The aim is to find the biaxial strain in the (110) plane for which RbCl (CsCl type) has a band gap of 4.933 eV, with a tolerance of 0.005 eV. Each run is a calculation with PBEsol in VASP 6.6.1. Results can be looked up for the settings -1, -0.5, 0, +0.5 and +1 %, but not for any intermediate setting.

A first calculation at +0.5 % yields 4.900 eV. Too low. Since one point says nothing about the direction, we make a second run at -0.5 %, which gives 4.951 eV.

A straight line through the two latest points meets the target at roughly -0.15 %, so the next run is at the nearest available setting, 0 %. It yields 4.934 eV. The result lies within the tolerance, and no further runs are needed.